Mean nearest-neighbour distance of AlGa2As3 (P-4m2) as a function of biaxial strain in the (110) plane

Which biaxial strain in the (110) plane brings the mean nearest-neighbour distance of AlGa2As3 (P-4m2) to 2.470 Å, within 0.002 Å? GFN1-xTB calculations in tblite are made at several settings to find out. The available settings are limited to 0, +1.5, +3 and +4.5 %.

The first run, at 0 %, gives 2.459 Å. It is known that stretching a crystal usually moves its atoms apart. The value so far being too low, +3 % was chosen next and gave 2.482 Å.

A linear estimate from the last two results puts the target near +1.4 %. The closest setting is +1.5 %, which gives 2.470 Å. The value is close enough to the target, so no further run is needed. The search took three runs.